Among 12 crystals that contain sulfur, we look for one whose minimum direct gap equals 2.2 eV, within 0.1 eV, calculating one candidate after another with TASK in VASP 6.6.1. Before these calculations, we relax all crystal structures with r2SCAN. For all candidates, the mean atomic mass is available beforehand, as listed below.

```
candidate      structure  mean atomic mass (u)
AlAgS2             I-42d                    50
HfTiSi2S8          I-4m2                    45
K2HgSnTe2S2         Fmm2                    90
SiS2              P3_221                    31
Mg2Zn3TeS4           R3m                    50
Zn3Be2SeS4         I-4m2                    42
LiAlS2             I-42d                    25
CdS          zinc blende                    72
TeSO6                R-3                    32
Cu2B2SeS3             C2                    40
MgCu2SnS4            I-4                    50
Ag3AsS4            I-42m                    66
```

Among crystals that contain sulfur, a higher mean atomic mass mostly goes with a smaller minimum direct gap, according to earlier results. The search uses this to choose among the candidates.

A calculation on TeSO6 opens the search and returns 2.4 eV. Too high, so we turn to Cu2B2SeS3, whose mean atomic mass of 40 u is higher. It gives 2.2 eV. This crystal matches the target of 2.2 eV, so no further candidate is needed.